The aim is to find the strain along [100] under uniaxial stress at which SiO2 (rutile) has a uniaxial stress of -2.84 GPa, within 0.50 GPa. Each run is a PET-MAD-S 1.6 calculation in UPET. Only the settings -1.6, -0.8, +0.8 and +1.6 % are available for runs.

Starting at +0.8 % gives 2.68 GPa. The search moves to -0.8 %, because the value is too high and more stretching needs more tensile stress. At -0.8 % the result is -2.69 GPa. This matches the target within tolerance. Two runs in total.